The aim is to find the biaxial strain in the (001) plane at which the density of states near the Fermi level of ZrV2 (cubic Laves) reaches 2.01 states/eV per atom, to within 0.01 states/eV per atom. The density of states near the Fermi level is calculated with AM05 in SIESTA 5.4.2. Calculations are available only at the following settings: -2.4, -1.2, 0, +1.2 and +2.4 %.

At 0 %, the first run yields 1.96 states/eV per atom. That falls short of the target, but one point alone does not indicate which way to go. A second run at -1.2 % gives 1.92 states/eV per atom. Drawing a straight line through the last two results gives about +1.5 % for the target. The run is made at +1.2 %, the nearest available setting, and yields 1.98 states/eV per atom. A straight line through the last two runs reaches the target at about +2.4 %. The nearest available setting is +2.4 %, which gives 2.01 states/eV per atom. As this falls within the tolerance, the search is complete.